## Finding the biaxial strain in the (010) plane at which MnFe2 (Fmmm) reaches a target strain normal to the plane

To locate the biaxial strain in the (010) plane at which MnFe2 (Fmmm) attains a strain normal to the plane of 1.3 % within 0.1 %, we performed PBE calculations in VASP at several settings. Only the settings -1.6, -0.8, +0.8 and +1.6 % are admissible in the runs, which means that the search proceeds over these values alone.

Starting at +0.8 %, we obtain -0.7 %. As the current result is too low and a crystal that is stretched in a plane usually gets thinner across it, the search continues on the side this indicates, with -0.8 %. That run gives 0.7 %.

A straight line through the last two runs reaches the target at about -1.49 %. The nearest available setting is -1.6 %, and there the calculation gives 1.3 %. Since this falls inside the tolerance, the search ends, after three runs in total.

The runs described above are listed in the table below in the order in which they were carried out.

| strain (%) | normal strain (%) |
|---|---|
| 0.8 | -0.7 |
| -0.8 | 0.7 |
| -1.6 | 1.3 |